Calculations with PBE in the unnamed code are used to find the biaxial strain in the (001) plane at which the density of ZrHfGe2O8 (Pmmm) is 6.42 g/cm³, within 0.02 g/cm³. Within the present scheme, calculations are possible exclusively at -1, 0, +1 and +2 %.

At 0 %, the first calculation yields 6.51 g/cm³. The current value is too high. It is known that stretching a crystal usually lowers its density. The search therefore moves to +1 %, which yields 6.41 g/cm³. This value meets the target of 6.42 g/cm³ within the tolerance, and no further run is needed.